This search looks for the share of Al replaced by Ga that brings the lattice parameter a of Al2AsP (P-4m2) to 3.8990 Å. A deviation of up to 0.0005 Å is accepted. All runs use LDA in CP2K. The set of possible settings was limited to 0, 25, 50 and 75 %.

A first calculation at 50 % returns 3.9014 Å. The value exceeds the target. A second run at 0 % is needed to find the direction. It yields 3.9089 Å.

A linear estimate from the last two points puts the target near 66 %. We run at 75 %, the closest setting available. The result is 3.8987 Å. With 3.8987 Å at 75 %, the target is met. Three runs were needed in all.